This section determines the thickness of a hydrogen-capped film with (110) faces for which the electron affinity of SiGe (zinc blende) is 3.26 eV within 0.01 eV. All runs use PBEsol in VASP 6.6.1. Before the calculations, the structures were relaxed using PBE. Runs are available at 6, 7.9, 9.9 and 11.9 Å and at no intermediate or further settings.

The first run, at 11.9 Å, gives 3.55 eV.

The first run used a setting at one end of the available range, and the result was too high. Only settings on one side are therefore left, and 7.9 Å was run next. It gave 3.41 eV.

The change was in the right direction but too small. Going further, to 6 Å, gives 3.26 eV.

The result is within the tolerance, which ends the search. In total, three runs were needed.